Finding the biaxial strain in the (0001) plane that gives GaN (wurtzite) the wanted volume per atom

At what biaxial strain in the (0001) plane does GaN (wurtzite) reach a volume per atom of 11.33 Å³, within 0.03 Å³? To find out, I run calculations with SevenNet-0 in SevenNet 0.13.0. The setup allows runs at -3, -2, -1 and 0 %, with no settings in between or beyond these.

I start at 0 %, which gives 11.75 Å³.

The value so far is too high. Since stretching a crystal usually gives it more volume, the next run moves to -1 %, which gives 11.59 Å³.

The straight line through the two latest points crosses the target at roughly -2.6 %. At -3 %, the nearest setting, the value is 11.26 Å³.

The results at -3 % and -1 % bracket the target. A run at -2 %, between the two, gives 11.42 Å³.

The available settings do not allow a result within the tolerance of the target. The two neighbours -3 % and -2 % bracket the target of 11.33 Å³, but both miss it. The better of them is -3 %, with 11.26 Å³. Drawing a straight line between their results, the target is reached at about -2.6 %.